Tuning the film height of Hf3Se2S4 (single layer) through the biaxial strain in its plane

I wanted to find the biaxial strain in its plane at which Hf3Se2S4 (single layer) has a film height of 3.045 Å (tolerance 0.005 Å), so I ran GPAW with PBE at several settings. Of all the settings, only -1.5, -0.75, 0, +0.75 and +1.5 % are open to me for runs.

At -1.5 %, the first result was 3.120 Å. The value from my first run was too high, and that run had used the last setting available in that direction. That left one side only, so I tried 0 % and got 3.068 Å. A straight line through the last two runs reaches the target at about +0.66 %. The nearest setting I could use was +0.75 %, and it gave 3.043 Å. Close enough to the target, so I stopped here.